To establish the strain along [001] under uniaxial stress that gives NiPtGe2 (Pmc2_1) a transverse strain of 0.40 %, within 0.08 %, a series of PBE calculations is run in VASP. Calculations are available only at -2, -1, +1 and +2 %.

The first run, at -2 %, gives 0.80 %. So far the result is too high. It is known that a crystal that is stretched in one direction usually shrinks across it. The search therefore moves to -1 %, and the result there is 0.39 %.

This is within the tolerance of the target, and the search ends here. If interpolated between the runs, a value of exactly 0.40 % is obtained at approximately -1.02 %.